### Finding a crystal with a chosen maximum zone-centre phonon frequency without LO shift among crystals of four elements

Task: among 8 crystals of four elements, find one with a maximum zone-centre phonon frequency without LO shift of 628.68 cm⁻¹, within 20.00 cm⁻¹. I compute one candidate at a time, using MACE-MPA-0+D3(BJ) in MACE 0.3.16.

Each candidate with its known mean atomic mass:

| candidate | structure | mean atomic mass (u) |
|---|---|---|
| Na2ZnSiO4 | C222_1 | 25.4 |
| BaZr2PbO6 | Pmm2 | 62.3 |
| ScAl2InN4 | P3m1 | 33.7 |
| GaInSbP | P3m1 | 84.3 |
| Sr2ZrSnO6 | I4/m | 48.1 |
| ZrHfTi2S8 | Pmm2 | 51.8 |
| TiMnIrGe | F-43m | 91.9 |
| SnPbBi2O6 | R3 | 84.0 |

Previous results for crystals of four elements link mean atomic mass and maximum zone-centre phonon frequency without LO shift. Those with a higher mean atomic mass mostly have a lower maximum zone-centre phonon frequency without LO shift, and I choose on that basis.

First candidate: TiMnIrGe. Result: 270.41 cm⁻¹.

That is below the target. Next is Sr2ZrSnO6, with a lower mean atomic mass of 48.1 u. Result: 748.81 cm⁻¹.

Linear estimate: the target lies near a mean atomic mass of 59.1 u. The closest remaining candidate is BaZr2PbO6 (62.3 u), which gives 711.52 cm⁻¹.

Too high. Moving to a higher mean atomic mass, the next choice is SnPbBi2O6 (84.0 u), which yields 519.04 cm⁻¹.

I found no match. From the results so far and the rule behind the search, the crystal I want should have a mean atomic mass between 62.3 u and 84.0 u, but none of the untried candidates falls in that range. The closest was BaZr2PbO6, at 711.52 cm⁻¹.